Selecting among crystals that contain silicon by band gap

Which of 11 crystals that contain silicon has a band gap of 0.86 eV, within 0.20 eV? To answer this, the candidates are calculated one at a time with LAK in VASP 6.6.1.

Below, the mean nearest-neighbour distance of each candidate is given. All values stem from earlier calculations.

```json
[
  {"candidate": "Si3C5", "structure": "P-43m", "mean nearest-neighbour distance (Å)": 1.752},
  {"candidate": "Cd4SiSnO8", "structure": "P2/m", "mean nearest-neighbour distance (Å)": 2.048},
  {"candidate": "TiPtSi2", "structure": "Pmn2_1", "mean nearest-neighbour distance (Å)": 2.525},
  {"candidate": "ZrTi3Si4", "structure": "Pm", "mean nearest-neighbour distance (Å)": 2.513},
  {"candidate": "Si7Sn", "structure": "Amm2", "mean nearest-neighbour distance (Å)": 2.393},
  {"candidate": "Si2Ge3Sn", "structure": "Cc", "mean nearest-neighbour distance (Å)": 2.468},
  {"candidate": "SnSiO4", "structure": "F-43m", "mean nearest-neighbour distance (Å)": 1.658},
  {"candidate": "SiO2", "structure": "Fd-3m", "mean nearest-neighbour distance (Å)": 1.600},
  {"candidate": "ZnSiO3", "structure": "R3c", "mean nearest-neighbour distance (Å)": 1.825},
  {"candidate": "SiSn", "structure": "Pmma", "mean nearest-neighbour distance (Å)": 2.553},
  {"candidate": "ZrCoPt2Si4", "structure": "Pm", "mean nearest-neighbour distance (Å)": 2.400}
]
```

The choice is guided by earlier results. For crystals that contain silicon, those with a larger mean nearest-neighbour distance mostly show a smaller band gap.

The first calculation is for Si3C5. Its band gap is 2.15 eV.

The result is too high. The next candidate is ZnSiO3, with a larger mean nearest-neighbour distance of 1.825 Å. It gives 4.63 eV.

The value for ZnSiO3 does not follow the rule of thumb. It moved away from the target. Other factors besides the mean nearest-neighbour distance matter. The search continues. With the result above the target, the search moves to a larger mean nearest-neighbour distance and takes SiSn (2.553 Å), which gives 0.00 eV.

By a linear estimate, the target needs a mean nearest-neighbour distance of about 2.418 Å. Among the remaining crystals, ZrCoPt2Si4 is closest (2.400 Å). It gives 0.00 eV.

The result is too low. The next candidate is Si7Sn, with a smaller mean nearest-neighbour distance of 2.393 Å. It gives 0.74 eV.

The value is close enough to 0.86 eV. This crystal is therefore the answer.